Runs with vdW-DF-C09 in SIESTA are used to pin down the biaxial strain in the (001) plane at which the minimum optical phonon frequency of IrO2 (rutile) equals 162 cm⁻¹, to within 1 cm⁻¹. Runs can only be done at -1.5, -0.75, 0, +0.75 and +1.5 %. Nothing in between is available.

We begin at 0 %, which gives 152 cm⁻¹. As the value is too low and a single run gives no direction, the next run is at -1.5 %. It comes out at 135 cm⁻¹.

A straight line through the last two runs reaches the target at about +0.88 %. The nearest setting available is +0.75 %, which gives 157 cm⁻¹. By a linear estimate the target sits at about +1.26 %, so the next run is at the nearest available setting, +1.5 %. Result: 163 cm⁻¹. That is within the tolerance of the target, so the search stops here after four runs.